# Finding the biaxial strain in the (001) plane that sets the density of PtS (P4_2/mmc)

This search finds the biaxial strain in the (001) plane for which the density of PtS (P4_2/mmc) equals 10.393 g/cm³ within 0.030 g/cm³. Calculations: r2SCAN+rVV10, VASP. The available settings are -4.5, -3, -1.5 and 0 %. No other settings can be run.

At 0 %, the first run gives 10.192 g/cm³. The value so far is too low. Since stretching a crystal usually lowers its density, the next setting is -3 %. It gives 10.562 g/cm³. A straight line through the last two runs reaches the target near -1.6 %. The closest available setting is -1.5 %, which gives 10.375 g/cm³. The result meets the tolerance. We stop here.